## Screening of crystals of four elements for a target formation energy

Which of 13 crystals of four elements has a formation energy of -1.6253 eV/atom, within 0.1000 eV/atom? Candidates were calculated one at a time using PBEsol in Quantum ESPRESSO.

From earlier calculations, the volume per atom was available for every candidate:

```
candidate            volume per atom (Å³)
In4SbAs2P (R3m)                    28.983
In2Ag3Au2Pd3 (Pm)                  16.986
Fe3Ir6Si2Ge (P-3m1)                13.142
Sr2Ca2As2O (Imm2)                  24.478
ZrHfMo2O8 (Pmmm)                   10.265
HfW2Si3Ge3 (I4mm)                  14.844
ZrHf2Nb2N5 (R3m)                   11.093
HfTiSi2O8 (Immm)                    9.642
Al5NiCuRu3 (Pm)                    12.844
Al3NiCuPt (P4mm)                   12.966
Cu4SeSO2 (P2_1)                    14.033
GaIn2As2N (P3m1)                   21.771
ZrSi2Ge3N8 (C2)                    11.211
```

The choice was guided by earlier results for crystals of four elements, among which a larger volume per atom mostly went with a higher formation energy.

The initial candidate, Al5NiCuRu3, yielded a formation energy of -0.6286 eV/atom.

The value was above the target. HfTiSi2O8 followed, with a smaller volume per atom of 9.642 Å³, and yielded -2.9703 eV/atom.

A linear estimate from the last two results placed the target near a volume per atom of 11.481 Å³. The closest remaining candidate, ZrSi2Ge3N8 at 11.211 Å³, returned -0.6677 eV/atom.

A straight-line estimate through the two latest results pointed to a volume per atom near 10.558 Å³. Among the candidates left, ZrHfMo2O8 (10.265 Å³) was closest. Its result was -2.6090 eV/atom.

The value was below the target. ZrHf2Nb2N5 followed, with a larger volume per atom of 11.093 Å³, and yielded -1.6735 eV/atom.

The requirement was met, and no further crystals were examined.